Among 11 crystals that contain phosphorus, we looked for a crystal whose minimum direct gap came to 0.214 eV, to within 0.030 eV, running PBEsol+D3 in GPAW for one candidate at a time. The structures we used had already been relaxed with PBEsol, a different method from the one used here. The table below gave the mean atomic mass of each candidate, known before the search started.

```
candidate           mean atomic mass (u)
ZnP2 (P4_32_12)                       42
Al4AsP3 (Cm)                          34
Ga5As3P2 (Imm2)                       64
Al3Sb2P (Imm2)                        59
ZnSnP2 (I-42d)                        62
Ga5As3P2 (Cm)                         64
AlGa2In3As3P3 (Cm)                    69
Ga2InP3 (P3m1)                        58
GaInP2 (I-42d)                        62
Ga3InP4 (P-4m2)                       56
AlGa7P8 (P-4m2)                       48
```

Earlier work on crystals that contain phosphorus had shown that a higher mean atomic mass mostly meant a smaller minimum direct gap, so we chose accordingly.

1. First up was Ga2InP3. Its minimum direct gap was 0.982 eV.
2. To bring the value down, the next pick had a higher mean atomic mass. It was AlGa2In3As3P3, whose mean atomic mass was 69 u, and the result was 0.222 eV.

So this crystal was the one, and the search ended.